Runs with LDA in SIESTA 5.4.2 were made to find the biaxial strain in the (001) plane at which Hf2SiSnO8 (I-4m2) had a density of 7.741 g/cm³, within 0.030 g/cm³. Runs were possible only at the following settings: -3, -1.5, 0, +1.5 and +3 %.

The search began at 0 %, which gave 7.531 g/cm³.

The current value was too low, and stretching a crystal usually lowers its density. Accordingly, -1.5 % was chosen as the next setting. Its run gave 7.686 g/cm³.

The direction was right but the distance too short, so -3 % was tried next and gave 7.839 g/cm³.

No setting satisfied the tolerance. The results for the neighbouring settings -3 % and -1.5 % enclosed the target of 7.741 g/cm³, and the closer one was for -1.5 %, at 7.686 g/cm³. A straight line through both results crossed the target at about -2.0 %.